For ZrHf (WC type), I determine with PBEsol calculations in VASP 6.6.1 the biaxial strain in the (0001) plane at which the mean nearest-neighbour distance comes to 3.111 Å within 0.001 Å. Calculations were feasible at 0, +1, +2 and +3 % and at no other setting.

I begin at 0 %, where I find 3.123 Å. I began at an extreme of the setting range and obtained a value above the target. That left settings on one side only, and I continued with +1 %, which yielded 3.119 Å.

Following a straight line through the last two runs, the target should lie near +3.0 %. The nearest available setting, +3 %, gives 3.111 Å. This is close enough to 3.111 Å to meet the tolerance, and I stopped there.